Selecting among crystals that contain tantalum by density

The question to be answered is which of 10 crystals that contain tantalum has a density of 9.169 g/cm³, within 0.400 g/cm³. The density is calculated for one candidate at a time with PBEsol in VASP.

The mean atomic mass of each candidate is already known and is listed below.

```
candidate	structure	mean atomic mass (u)
TaVSe5	I4mm	89.54
TaAlSn2O6	P4/mmm	54.13
ZrTa2	I4/mmm	151.04
Ta3VN4O4	Cm	59.48
Ti2TaSi3C6	P3m1	36.08
TaNb7C8	Fmm2	57.96
HfTa6NbC4	Cm	117.09
TaNbAs4	Cm	95.59
Ta2NbN3	P3	82.80
Ta3Zn	Pmm2	152.06
```

For crystals that contain tantalum, earlier results indicate that the density is mostly higher where the mean atomic mass is higher. This trend is used in choosing the next candidate.

TaVSe5 is calculated first. The result is 4.107 g/cm³. This is too low, so a crystal with a higher mean atomic mass is taken next: ZrTa2, whose mean atomic mass is 151.04 u. It gives 13.083 g/cm³. The linear estimate from the last two results is a mean atomic mass of about 124.22 u. Since HfTa6NbC4, at 117.09 u, is the closest candidate remaining, it is calculated next, giving 14.013 g/cm³. The result for HfTa6NbC4 has moved away from the target, contrary to the rule of thumb, so the mean atomic mass is evidently not all that matters. The search is nevertheless continued. A value above the target calls for a crystal with a lower mean atomic mass. The choice falls on TaNbAs4 (95.59 u), which yields 8.964 g/cm³. This crystal meets the target within the tolerance, and no further candidates are examined after four runs.